Screening crystals that contain oxygen for a given mean nearest-neighbour distance

The aim is to find, among 15 crystals that contain oxygen, one with a mean nearest-neighbour distance of 2.27 Å, within 0.03 Å. Candidates are calculated one after the other with AM05 in VASP. Candidates, with their mean atomic mass as already known:

| candidate | mean atomic mass (u) |
|---|---|
| SiO2 (I-42d) | 20 |
| NbGaPb2O6 (Amm2) | 67 |
| HfV3O8 (P-4m2) | 38 |
| BaSrCa2Nb2O9 (P-3m1) | 42 |
| InBO3 (R-3c) | 35 |
| K2O (antifluorite) | 31 |
| SrTi2SnO6 (P4/mmm) | 40 |
| K2PbO3 (Cmcm) | 56 |
| IrRuW2O8 (Cmm2) | 66 |
| ZrSiO4 (F-43m) | 31 |
| Si6GeSnO16 (Fmmm) | 26 |
| Cu2O (antifluorite) | 48 |
| TiO2 (P4_2/mnm) | 27 |
| Al2O3 (R-3c) | 20 |
| YNbO4 (P-4m2) | 41 |

Previous results on crystals that contain oxygen indicate that the mean nearest-neighbour distance is mostly larger when the mean atomic mass is higher. This trend directs the search. The search starts with SiO2, which gives 1.62 Å. This is too low, so the next candidate has a higher mean atomic mass: Cu2O, with 48 u. It gives 2.20 Å. By a linear estimate, the target corresponds to a mean atomic mass of about 51 u. Among the remaining crystals, K2PbO3 at 56 u is closest. It gives 2.27 Å. The crystal meets the criterion, so no further candidate is needed. Total: three runs.